At which biaxial strain in the (0001) plane does the mean nearest-neighbour distance of GaInAsP (R3m) reach 2.4664 Å, within 0.0010 Å? We answer this with PET-OMat-S calculations in UPET 0.3.1. Runs are possible only at -1, -0.5, 0, +0.5 and +1 %, so the answer is limited to these settings.

A first run at +0.5 % yields 2.4633 Å.

Setting +1 % is tried next and gives 2.4681 Å. The choice follows from the last result being too low, since stretching a crystal usually moves its atoms apart. The search ends without a match. Settings +0.5 % and +1 % are neighbours, and their results enclose 2.4664 Å, yet both fall outside the tolerance. Closest is +1 % at 2.4681 Å. Linear interpolation puts the target near +0.82 %.